### Finding a target density among crystals that contain germanium

Search among 9 crystals that contain germanium for a density of 7.5 g/cm³, tolerance 0.2 g/cm³. Each candidate run separately with MACE-MPA-0 in MACE. Mean atomic mass is already known for every candidate. Listed below.

```
candidate	mean atomic mass (u)
HfSi2Ge4SnO16 (C2/m)	37
CoGe2 (fluorite)	68
Ru4SiGe (Pmn2_1)	84
Si9Ge5 (C2)	44
GeO2 (Cc)	35
Ti2Ge3SnO9 (P4/mmm)	38
MnGe3Te4 (Cmmm)	98
Ba3GeO4 (Pm-3m)	69
ZrHfCo4Ge4 (Cmmm)	80
```

We pick using a trend seen before in crystals that contain germanium. Those with a higher mean atomic mass mostly have a higher density. The trend is not assumed beyond crystals that contain germanium. Run 1 is Ru4SiGe. Its density comes out at 10.3 g/cm³. The value is too high. With a lower mean atomic mass of 44 u, Si9Ge5 is next and gives 3.4 g/cm³. Linear estimate for mean atomic mass: 68 u. CoGe2 is closest among those left, with 68 u. Value 7.5 g/cm³. This crystal is the one we wanted. Search done after three runs.